This section describes a search among 11 point defects in crystals that contain cadmium for a maximum gap near the Fermi level of 1.437 eV, allowing 0.060 eV. Candidates are calculated one at a time with r2SCAN+D4 in the unnamed code.

The following table gives the distance to the site's neighbours for each candidate. All values come from earlier calculations.

\begin{tabular}{lrrr}
\hline
candidate & crystal structure & defect & mean distance to neighbours (Å) \\
\hline
CdHgS2 & R3m & Ga-doped, cell of 28 atoms & 2.306 \\
CdP2 & Pna2\_1 & Au-doped, cell of 24 atoms & 2.465 \\
Cd2TeSe & R3m & Sb-doped, −1.2\% biaxial strain in the (0001) plane, cell of 28 atoms & 2.743 \\
Zn3Cd2Se4S & R3m & In-doped, cell of 40 atoms & 2.601 \\
CdCuAgSiTe4 & I-4 & Au-doped, cell of 40 atoms & 2.742 \\
Zn3CdTe4 & Pm & 8.33\% Al & 2.662 \\
ZnCdSi2P4 & I-4 & Ga-doped, cell of 40 atoms & 2.393 \\
MgZnCd2S4 & Pm & 12.5\% Cl & 2.631 \\
Zn5CdTe3Se3 & P3m1 & Bi-doped, cell of 36 atoms & 2.643 \\
CdHClO & P6\_3mc & F-doped, cell of 32 atoms & 1.001 \\
CdCN2 & R-3m & 12.5\% Ga & 2.147 \\
\hline
\end{tabular}

Earlier results for point defects in crystals that contain cadmium show that those with a larger distance to the site's neighbours mostly have a smaller maximum gap near the Fermi level. We use this to guide the choice among the candidates.

The first candidate is Au-doped CdCuAgSiTe4. Its maximum gap near the Fermi level is 0.587 eV. Since the value is too low, we choose CdCN2 with 12.5% Ga, which has a smaller distance to the site's neighbours of 2.147 Å. The calculation yields 2.142 eV. If the value changed linearly with the distance to the site's neighbours, the target would lie at about 2.417 Å. Of the candidates still open, Ga-doped ZnCdSi2P4 (2.393 Å) is the closest, and it gives 1.654 eV. From a straight line through the two latest results, the target should be near a distance to the site's neighbours of 2.502 Å. The nearest candidate left is Au-doped CdP2, at 2.465 Å, with a result of 1.475 eV. With this value inside the tolerance, the search is complete after four runs, and this crystal is the one sought.